The mean nearest-neighbour distance of Si2GeSn (Cm) should come to 2.476 Å, within 0.001 Å. I searched for the biaxial strain in the (001) plane that does this, using PBE in SIESTA. We can only run it at -1, -0.5, 0, +0.5 and +1 %.

The first run, at 0 %, gave 2.470 Å. So far the value is too low. Since stretching a crystal usually moves its atoms apart, the next setting should be +0.5 %. It gives 2.476 Å. This lies within the tolerance of the target. The search took two runs.